### Selection of crystals that contain antimony by maximum zone-centre phonon frequency without LO shift

Which of 13 crystals that contain antimony has a maximum zone-centre phonon frequency without LO shift of 598.77 cm⁻¹, within a tolerance of 20.00 cm⁻¹? To answer this, the maximum zone-centre phonon frequency without LO shift is computed for each candidate in turn with PET-MAD-S 1.6 in UPET. For each candidate the volume per atom is known from prior calculations, as set out below.

```
candidate	structure	volume per atom (Å³)
In4SbAsP2	Cm	28.519
SrPtSb	P-6m2	26.925
Ta2NbSbO10	Amm2	17.024
GaIn2Sb3	Imm2	32.868
Al2Ga4SbP5	Pm	21.662
Ti4AlSbC2	P-6m2	14.366
Al4GaSb5	I-4	29.434
Li3SbTe4	Cmmm	25.564
InAg2Sb	P-6m2	23.162
GaSbAs2	P-4m2	27.981
Na2Be2SbAs	P-6m2	20.933
AuSb2	fluorite	26.493
Ga2InSb3	Imm2	30.847
```

The choice of candidates rests on earlier findings for crystals that contain antimony, according to which their volumes per atom and maximum zone-centre phonon frequencies without LO shift mostly vary in opposite directions. The search begins with In4SbAsP2, for which the calculation gives 304.01 cm⁻¹. The value lies below the target. The next candidate is therefore Al2Ga4SbP5, with a smaller volume per atom of 21.662 Å³, and its calculation yields 443.39 cm⁻¹. This result is too low, so a crystal with a smaller volume per atom is taken next: Ta2NbSbO10, whose volume per atom is 17.024 Å³. It gives 1032.79 cm⁻¹. A straight line through the last two results places the target at a volume per atom of about 20.439 Å³. Among the remaining candidates, Na2Be2SbAs comes nearest, with 20.933 Å³, and gives 604.31 cm⁻¹. Accordingly, this is the crystal sought, and no further candidates need to be examined.